The aim is to find the pressure that brings the maximum zone-centre phonon frequency without LO shift of Sc2AlInO6 (R3) to 688.0 cm⁻¹, within 1.0 cm⁻¹. Each run is an r2SCAN calculation in the unnamed plane-wave code. For reference, the available settings are 0, 2, 4 and 6 GPa, and no others.

Starting at 2 GPa, the calculation gives 670.5 cm⁻¹.

The value is below the target, and a single run cannot tell the direction, so we try 0 GPa next. The result is 661.5 cm⁻¹.

A linear estimate from the last two runs puts the target near 5.9 GPa. The closest setting that can be used is 6 GPa, and it gives 687.8 cm⁻¹.

This lies within the tolerance, so the search ends after three runs.